### A target band gap among crystals of three elements

There are 10 candidates, all crystals of three elements. The goal is a band gap of 0.8 eV, with a tolerance of 0.1 eV. Calculations use optB88-vdW in VASP, one crystal at a time. Each candidate has a formation energy from earlier calculations. These are listed below.

```
candidate              formation energy (eV/atom)
Rb2BrCl (P4/mmm)                          −2.1244
ZrPtSi (half-Heusler)                     −1.0087
Al2TeSe (R3m)                             −0.6042
TaCuW2 (P4mm)                              0.1467
ZnBeS2 (Pmc2_1)                           −1.1061
GeSnSe4 (P2/m)                            −0.2246
ZrSeS (P3m1)                              −1.5941
AlWS4 (Cmmm)                              −0.7653
CuAgRu (P3m1)                              0.3261
Hf2PC (R-3m)                              −1.1659
```

Earlier results for crystals of three elements show a trend. Those with a higher formation energy mostly have a smaller band gap. This guides the choice.

The opening candidate, CuAgRu, yields 0.0 eV. The value lies below the target. A candidate with a lower formation energy is needed. GeSnSe4, at −0.2246 eV/atom, gives 0.0 eV. That is too low. The next candidate has a lower formation energy: Al2TeSe, at −0.6042 eV/atom. It gives 1.1 eV. The target of 0.8 eV was not reached. The results point to a formation energy between −0.6042 eV/atom and −0.2246 eV/atom for the wanted crystal. This follows from the rule that guided the search. No untried candidate has a formation energy in that window. The best result was 1.1 eV, for Al2TeSe.